Searching for a wanted mean nearest-neighbour distance across crystals of space group Immm

Which of these 11 crystals of space group Immm has a mean nearest-neighbour distance of 2.453 Å, to within 0.030 Å? To find out, we calculate the mean nearest-neighbour distance for one candidate at a time, using HSE06 in the unnamed plane-wave code. To guide the search, we can use the mean atomic mass, which is known for all candidates. Here it is:

```
candidate  mean atomic mass (u)
Ru3WO8                    51.25
Sc2AlSi2                  34.61
NbMo3                     95.19
Nb2NiSi2                  60.14
TaCu2                    102.68
Y2TaP3O                   66.81
La2TaN3O                  73.83
Sr2MnO3                   46.36
Y2TaN3O                   59.54
Sc2TaN3O                  46.98
Ba2CuO3                   64.37
```

When we choose among the candidates, a pattern from earlier results helps. In crystals of space group Immm, those with a higher mean atomic mass mostly also have a larger mean nearest-neighbour distance.

We start with Sr2MnO3, whose mean nearest-neighbour distance comes out as 2.136 Å. Too low, so next comes La2TaN3O with a higher mean atomic mass of 73.83 u, giving 2.140 Å. Too low. So the next pick has a higher mean atomic mass. NbMo3, with 95.19 u, gives 2.725 Å. Here the search stops without a result. If we follow the rule that guided it and look at the values gathered so far, the mean atomic mass we are after should be between 73.83 u and 95.19 u. No untried candidate sits inside those bounds. Of all the crystals we computed in three runs, NbMo3 came closest, with a value of 2.725 Å.